# A wanted mean nearest-neighbour distance for InAlN2 (Pna2_1) by adjusting the thickness of a film with (100) faces

The question is which thickness of a film with (100) faces gives InAlN2 (Pna2_1) a mean nearest-neighbour distance of 1.86 Å, with a tolerance of 0.01 Å. PET-OMAD-S calculations in UPET settle it. Only the settings 5.8, 8.6, 11.5 and 14.4 Å are available for calculation, and no values in between can be run.

Starting at 14.4 Å, the result is 1.92 Å. The search began at the limit of the available settings, and the result there was too high. With only one direction left open, the next run took 11.5 Å and returned 1.91 Å. That moved toward the target without reaching it, so the search goes on to 8.6 Å, which gives 1.90 Å. The result moved the right way, though not far enough. At 5.8 Å, the next run gives 1.87 Å. That result is within the tolerance, and the search stops after four runs.